We search 13 crystals that contain tin for a bulk modulus of 47.1 GPa, within 5.0 GPa, calculating one candidate at a time with MACE-MPA-0 in MACE 0.3.16.

The table below lists the mean nearest-neighbour distance of each candidate from earlier calculations.

```
candidate,structure,mean nearest-neighbour distance (Å)
Sn3Se2S,P-3m1,2.98
Si3Ge6Sn,Cm,2.43
SnPb3O6,R-3,2.21
Sn4TeSe2S5,Cm,2.66
Ru4Si3Sn,R3,2.45
Sr2ZrSnO6,Fm-3m,2.24
MoSn2,P6_222,2.88
Hf2CoAuSn2,R3m,2.62
HfCd2Cu4SnS8,Amm2,2.37
ZrSiGeSnO8,I-4,1.80
Cu4SiSnTe6,Cm,2.60
GeSn6C,Pm,2.46
MgSnPbTe3,P3m1,3.12
```

For crystals that contain tin, earlier results indicate that the bulk modulus is mostly lower where the mean nearest-neighbour distance is larger. The choice of candidates follows this.

1. We start with ZrSiGeSnO8, which gives 190.7 GPa.
2. Above the target, the search moves to a larger mean nearest-neighbour distance and takes MoSn2 (2.88 Å). This gives 95.5 GPa.
3. The value is too high, so we turn to MgSnPbTe3, whose mean nearest-neighbour distance is larger at 3.12 Å. Its result is 40.3 GPa.
4. Joining the last two results by a straight line gives about 3.09 Å as the mean nearest-neighbour distance for the target. Sn3Se2S, with 2.98 Å, is nearest among those left and gives 50.0 GPa.

The crystal matches the target value 47.1 GPa within the tolerance, which ends the search.